# The thickness of a film with (100) faces required for a target surface energy in HfGeSe (P4/nmm)

A series of r2SCAN calculations with the unnamed plane-wave code was used to identify the thickness of a film with (100) faces at which the surface energy of HfGeSe (P4/nmm) comes to 0.827 J/m², within 0.020 J/m². Calculations are available only at the following settings: 3.7, 7.4, 11.1 and 14.7 Å.

At 7.4 Å, the calculation gives 1.239 J/m². As the result lies above the target and a single run does not indicate which way to proceed, we tried 11.1 Å, which gives 1.273 J/m².

The last step went in the wrong direction, so the next run was made on the other side, at 3.7 Å. It gives 0.815 J/m². The tolerance is thus satisfied, and the search terminates after three runs.